The target is a minimum direct gap of 9.409 eV for BN (wurtzite), with a tolerance of 0.020 eV. We vary the biaxial strain in the (0001) plane and compute each setting with GFN1-xTB in tblite 0.8.0. The setup permits runs at 0, +0.5, +1 and +1.5 %. No intermediate or further settings enter the calculation.

We start at 0 % and obtain 9.659 eV. An extreme setting opens the search, and its result exceeds the target. The remaining candidates therefore all lie on one side. The protocol now runs +0.5 % and records 9.537 eV.

Drawing a straight line through the last two results, we expect the target at about +1.02 %. The run at +1 %, the nearest setting, yields 9.417 eV. The value falls within the tolerance. We stop the search.